## A search among crystals that contain magnesium for a prescribed band gap

Calculations with WC in Quantum ESPRESSO are used to identify which of 15 crystals that contain magnesium has a band gap of 2.076 eV, within 0.100 eV. The candidates are treated one at a time. Prior to these calculations, all structures were relaxed with PBE.

The mean atomic mass of each candidate is already known and is listed below.

| candidate | structure | mean atomic mass (u) |
|---|---|---|
| Mg3AlBS6 | Pmn2_1 | 28 |
| MgZn3O4 | Amm2 | 36 |
| MgAgP | P-62m | 54 |
| MgTi2O5 | Pmmn | 25 |
| MgZn3Cd2O6 | P31m | 45 |
| MgZn2SnO4 | P-42m | 42 |
| Mg2TeS | P4/mmm | 52 |
| BaCaMg2Zn2 | Amm2 | 59 |
| MgZn2O3 | Cm | 34 |
| MgZnO2 | C2/m | 30 |
| MgTe | wurtzite | 76 |
| Mg2HgSn2S5 | I4/mmm | 65 |
| MgCd3Se4 | P-43m | 85 |
| MgZn2Cu2O5 | R3m | 36 |
| MgSiN2 | Pna2_1 | 20 |

Earlier results for crystals that contain magnesium show that those with a higher mean atomic mass mostly have a smaller band gap. This guides the choice of candidates. For MgSiN2, the first candidate, the calculated band gap is 3.892 eV. As the value exceeds the target, the next candidate is chosen with a higher mean atomic mass. This is MgZn3Cd2O6 (45 u), which yields 0.551 eV. A straight line through the last two results puts the target at a mean atomic mass of about 34 u. MgZn2O3 comes nearest among those left, at 34 u. It gives 1.285 eV. A straight line through the last two results puts the target at a mean atomic mass of about 22 u. Of the remaining candidates, MgTi2O5 comes nearest (25 u), and it gives 3.075 eV. A straight line through the last two results puts the target at a mean atomic mass of about 30 u. Of those left, MgZnO2 comes nearest (30 u), and it gives 2.145 eV. The search is complete, since this crystal meets the target, 2.076 eV.